At which share of W replaced by Ta does the volume per atom of PtW3 (Pm-3n) come to 16.975 Å³, within 0.080 Å³? This is found out here by a series of calculations with r2SCAN, carried out in VASP. Runs are restricted to a fixed set of settings, namely 0, 16.7, 66.7, 83.3 and 100 %.

At 100 %, the first run gives 17.265 Å³. The search was started at an extreme setting, and the result came out too high. Only one direction is left open. With 66.7 %, the next run yields 16.759 Å³. The next setting is found with a straight line through the last two runs, which meets the target at about 81 %. At 83.3 %, the nearest setting available, a value of 17.012 Å³ is obtained. This is within the tolerance, so the search is complete.